Setting the mean nearest-neighbour distance of TaNb4N5 (R-3m) through the choice of pressure

Find the pressure for which the mean nearest-neighbour distance of TaNb4N5 (R-3m) is 2.167 Å, to within 0.001 Å. The mean nearest-neighbour distance comes from PET-OMAD-S calculations in UPET 0.3.1. The available settings are 0, 3, 6 and 12 GPa. There are no runs at any other setting.

First run, at 0 GPa: 2.178 Å. We know that pressure usually brings the atoms closer together. With the current value too high, that points to 6 GPa, and the run there gives 2.167 Å. That is within the tolerance, so the search stops here.